Calculations with PET-MAD-S 1.6 in UPET are used to search 12 crystals that contain silver for an elastic constant C12 of 39 GPa, within 2 GPa. One candidate is calculated at a time.

The candidates and their volume per atom, as obtained in earlier calculations, are listed in the table below.

```
candidate   structure  volume per atom (Å³)
AgInTe2         I-42d                 34.05
AgAu3Se2         R-3m                 20.86
CaAg2S2         P-3m1                 20.85
BeAg2GeS4       I-42m                 19.76
CaZrAg2Pb2      P-62m                 23.68
Mg2GaAgS4       I-42m                 22.14
Al6Ag             R-3                 16.04
Al5AgWMo       P4/mmm                 15.31
Ca3Ag3SbP2      P-62m                 21.61
LiGaAg2       Heusler                 15.65
Mg2InAgSe4      I-42m                 27.09
InCuAg2          P3m1                 17.73
```

Earlier results for crystals that contain silver show that those with a larger volume per atom mostly have a lower elastic constant C12. This guides the choice of the next candidate. For BeAg2GeS4, the first candidate, the calculated elastic constant C12 is 57 GPa. To lower the result, the next crystal has a larger volume per atom: CaZrAg2Pb2, at 23.68 Å³. Its calculation gives 47 GPa. From a straight line through the previous two results, the target should lie at a volume per atom of about 26.82 Å³. The nearest remaining crystal, Mg2InAgSe4 at 27.09 Å³, gives 42 GPa. The result lies above the target, so AgInTe2 is taken next because of its larger volume per atom of 34.05 Å³. It gives 38 GPa. This crystal meets the target of 39 GPa within the tolerance and is the one sought.